### Matching a target maximum zone-centre phonon frequency without LO shift within crystals that contain tungsten

Looking among 12 crystals that contain tungsten for a maximum zone-centre phonon frequency without LO shift of 458 cm⁻¹ within 30 cm⁻¹. Maximum zone-centre phonon frequency without LO shift is calculated for one candidate at a time, with optB88-vdW in CP2K. The candidates, with mean atomic mass as already known:

```
candidate         mean atomic mass (u)
WS2 (R3m)                         82.7
W2MoSi6 (C222)                    70.2
NbWTe2Se2 (P3m1)                 115.0
WSnS4 (P-6m2)                     71.8
WMo3S8 (Imm2)                     60.7
WSe3 (P6/mmm)                    105.2
WO3 (P4/nmm)                      58.0
WS3 (P6/mmm)                      70.0
WO3 (P6/mmm)                      58.0
W3Te5Se (Cm)                     140.9
NbW (Cmmm)                       138.4
NbWSeS3 (P3m1)                    75.3
```

Earlier results for crystals that contain tungsten show that those with a higher mean atomic mass mostly have a lower maximum zone-centre phonon frequency without LO shift. This guides the choice.

Beginning with WO3 (P6/mmm), the result is 951 cm⁻¹. The result is too high, so NbWTe2Se2 follows, its mean atomic mass higher at 115.0 u. Result 277 cm⁻¹. By a straight line through the last two points, the target lies near 99.7 u in mean atomic mass. WSe3 (105.2 u) is nearest and gives 252 cm⁻¹. WSe3 moved away from the target, against the rule of thumb, so mean atomic mass is not all that counts. The search continues. Since that is too low, WS2, with a lower mean atomic mass of 82.7 u, is next. Result: 420 cm⁻¹. The last two results, joined by a straight line, reach the target at a mean atomic mass of approximately 77.6 u. The next candidate is therefore NbWSeS3 (75.3 u), giving 408 cm⁻¹. Against the rule of thumb, NbWSeS3 lies further from the target. Mean atomic mass is not the whole story. Continuing. Since the value is too low, we choose WS3, with a lower mean atomic mass of 70.0 u, and obtain 453 cm⁻¹. This crystal meets the target of 458 cm⁻¹ within tolerance. Search ends.